At which biaxial strain in the (0001) plane does the mean nearest-neighbour distance of CaMg14Nb (P-6m2) reach 3.062 Å, within 0.001 Å? Calculations with PET-OMat-S in UPET answer this. Runs could be performed at -1.6, -0.8, 0, +0.8 and +1.6 % and at no other settings.

A first calculation at 0 % gives 3.075 Å.

The value so far was too high. Since stretching a crystal usually moves its atoms apart, the next run moved to -0.8 %, which gave 3.069 Å.

Drawing a straight line through the last two results puts the target near -1.73 %, so the next run is at -1.6 %, the closest setting available. It gives 3.062 Å.

The result falls within the tolerance, which concluded the search.

The runs described above are collected in the table below, in the order in which they were carried out.

| strain (%) | mean nearest-neighbour distance (Å) |
|---|---|
| 0 | 3.075 |
| -0.8 | 3.069 |
| -1.6 | 3.062 |